Here we search for the biaxial strain in the (001) plane that gives Al4NiCu2Pt (Pmmm) an in-plane stress of -1.07 GPa, within 0.07 GPa. Each run is a calculation with PBEsol in VASP. We can only run the calculations at the following settings: -2, -1, +1 and +2 %. Values in between are not available.

At +2 %, the first calculation gives 2.51 GPa. So far the value is too high. Here some physics helps: more stretching needs more tensile stress. Following that, we try +1 % and get 1.13 GPa. A linear estimate based on the last two runs points to about -0.6 %. At -1 %, the nearest available setting, the result is -1.08 GPa. This falls within the tolerance, so the search is finished.

The runs described so far are gathered in the table below, from first to last.

| strain (%) | in-plane stress (GPa) |
|---|---|
| 2 | 2.51 |
| 1 | 1.13 |
| -1 | -1.08 |